Which of 14 crystals of space group R3m has a density of 5.443 g/cm³, within 0.100 g/cm³? The density is calculated with PET-MAD-S 1.6 in UPET, one candidate at a time. The following table lists the known mean atomic mass of each candidate:

```
candidate	mean atomic mass (u)
Cd2Sn2Se3S	91
Al7P3N4	24
HfTi2Nb2N5	53
Hg5Te3Se2	154
Pb5Te2Se2S	148
AlSbPN	48
BaTiO3	47
Hg2PCl	117
ZnRuP2	57
Ge5Pb3	123
In4Sb2AsP	101
BaSbH	87
Zn2TeSe	84
SnPb3Te2Se2	144
```

Past calculations on crystals of space group R3m point to a trend. A higher mean atomic mass mostly comes with a higher density. This guides the choice of candidates.

We start with Ge5Pb3. The calculation gives 7.085 g/cm³. The result is too high. The next pick is Zn2TeSe, with a lower mean atomic mass of 84 u. It returns 5.474 g/cm³. The result for Zn2TeSe is 5.474 g/cm³, which meets the target of 5.443 g/cm³. The search needed two runs.